# VPt (Pmma): finding the pressure that gives the wanted mean nearest-neighbour distance

At what pressure does VPt (Pmma) get a mean nearest-neighbour distance of 2.6459 Å, within 0.0010 Å? Calculations with mBEEF in VASP answer that. Keep in mind that calculations could only be done for 0, 2.5, 5 and 10 GPa.

I began at 10 GPa and got 2.6181 Å. So far the result is too low, and pressure usually brings the atoms closer together. That points to 5 GPa, and running it gave 2.6320 Å. A straight line through the last two runs reaches the target at about 0.0 GPa. The nearest available setting is 0 GPa, which gives 2.6458 Å. That is within tolerance of the target, so the search stops here.

Below is each run mentioned above, listed in the order it was made.

\begin{tabular}{lr}
\hline
pressure (GPa) & mean nearest-neighbour distance (Å) \\
\hline
10 & 2.6181 \\
5 & 2.6320 \\
0 & 2.6458 \\
\hline
\end{tabular}